There are 12 crystals of space group C222 to choose from. We want one with a minimum optical phonon frequency of 66 cm⁻¹, give or take 3 cm⁻¹. We calculate one candidate at a time with PET-OMat-S in UPET.

We already have the bulk modulus for each candidate from earlier calculations. Here they are.

```
candidate	bulk modulus (GPa)
ZrHf2TaSi8	140
Zr3TaSi8	131
WMo2Si6	203
CuPdSn8	47
TaNb2Ge6	146
Nb3Si4As2	158
TaVSi4	178
HfNb2O6	65
ZnCoSn8	48
HfNb2Si6	160
Si2Ge3Sn	60
Ta2VSi6	180
```

For crystals of space group C222, earlier results show that the bulk modulus and the minimum optical phonon frequency mostly rise together. So a higher bulk modulus points to a higher minimum optical phonon frequency. I chose candidates with this in mind. First we calculate ZnCoSn8. It gives 38 cm⁻¹. That value is too low. We move to a higher bulk modulus and take Si2Ge3Sn, whose bulk modulus is 60 GPa. The result is 61 cm⁻¹. From the last two results, a straight line suggests a bulk modulus near 63 GPa. We take HfNb2O6, whose bulk modulus is 65 GPa. The result is 65 cm⁻¹. That matches the target of 66 cm⁻¹ within the tolerance. The search ends with this crystal.